In this example we wanted to know at which strain along [110] under uniaxial stress the volume per atom of TiCu (P4/nmm) reached 14.243 Å³, within 0.009 Å³. We answered this with r2SCAN calculations in VASP. We could only run calculations at -1.5, -0.75, 0, +0.75 and +1.5 %, so we limited the search to these settings.

At 0 %, the first calculation gave 14.148 Å³.
At this point the value was too low. We knew that stretching a crystal usually gives it more volume, so we chose +0.75 % as the next setting, on the side that this pointed to. It gave 14.200 Å³.
The last two runs defined a straight line, which met the target at about +1.37 %. We chose +1.5 % as the nearest setting, and it gave 14.247 Å³.
This met the target of 14.243 Å³ within the tolerance, so we stopped.